Searching crystals of space group R3m that contain selenium for a chosen minimum optical phonon frequency

Using the unnamed code with PBE+D3(BJ), the minimum optical phonon frequency is calculated for one candidate at a time, to find which of 11 crystals of space group R3m that contain selenium has a value of 16 cm⁻¹, within 4 cm⁻¹. For every candidate, the mean atomic mass is already available, as shown below.

| candidate | mean atomic mass (u) |
|---|---|
| ScBiTe2Se | 118 |
| ReSeS | 99 |
| SnTeSe | 108 |
| Al2TeSe | 65 |
| CdPbTeSe | 132 |
| HgPbTeSe | 154 |
| ZnPbTeSe | 120 |
| SbAsTe2Se | 106 |
| BiPTe2Se | 115 |
| W4SeS7 | 87 |
| ZnSnSe2 | 86 |

Among crystals of space group R3m that contain selenium, the minimum optical phonon frequency has mostly been found to decrease as the mean atomic mass becomes higher in earlier results, so this helped decide which candidate to try next.

For the first candidate, BiPTe2Se, the calculated minimum optical phonon frequency is 48 cm⁻¹. Since the result is above the target, a crystal with a higher mean atomic mass is chosen next. This is CdPbTeSe, whose mean atomic mass is 132 u, and it gives 16 cm⁻¹. Since this lies within the tolerance, this crystal is the one being searched for.